Finding the biaxial strain in the (0001) plane for a set density in GaInSbAs (P3m1)

The search varies the biaxial strain in the (0001) plane until the density of GaInSbAs (P3m1) matches 5.347 g/cm³ within 0.008 g/cm³, using PBE in VASP. Only the settings -1, -0.5, 0, +0.5 and +1 % are available for this search.

The initial setting is 0 %, and the result is 5.267 g/cm³.

The value so far is too low. Since stretching a crystal usually lowers its density, the search moves to -0.5 %, which gives 5.308 g/cm³.

A linear estimate from the last two runs puts the target near -0.98 %. The run at -1 %, the closest setting available, gives 5.349 g/cm³.

This result is close enough to 5.347 g/cm³, and the search ends after three runs.